# Pressure as a means of setting the density of states near the Fermi level of Nb (bcc)

The aim is to find the pressure that brings the density of states near the Fermi level of Nb (bcc) to 1.50 states/eV per atom with a tolerance of 0.01 states/eV per atom. Calculations are carried out at the PBEsol level in Quantum ESPRESSO. No settings other than 0, 3, 6, 9 and 12 GPa were included in the calculations.

A first run is performed at 6 GPa and gives 1.45 states/eV per atom. This falls short of the target, and a single run does not indicate the direction of change, so a second run is performed at 9 GPa, giving 1.43 states/eV per atom. A linear estimate from the two latest runs gives approximately -1.5 GPa. Running at the nearest available setting, 0 GPa, yields 1.50 states/eV per atom. Agreement with 1.50 states/eV per atom is thus achieved within the tolerance, concluding the search after three runs.